For Al2CoNi (P4/mmm), the pressure is sought at which the lattice parameter c equals 5.796 Å to within 0.004 Å. The calculations employ PET-OMAD-S and were run in UPET 0.3.1. Runs are possible at 0, 1.5, 3, 4.5 and 6 GPa and at no other settings.

The initial run was made at 0 GPa and produced 5.855 Å. The value obtained so far is too high. Since pressure usually shortens the lattice parameters, the next run was made at 3 GPa, which gives 5.806 Å. The direction of the last step was correct, but its size was not sufficient. Proceeding further to 4.5 GPa gave 5.784 Å. Between the neighbouring settings 3 GPa and 4.5 GPa the result passes the target of 5.796 Å, yet neither setting lies within the tolerance. The nearest result is that of 3 GPa, namely 5.806 Å. Interpolating linearly, the target would be reached at roughly 3.7 GPa.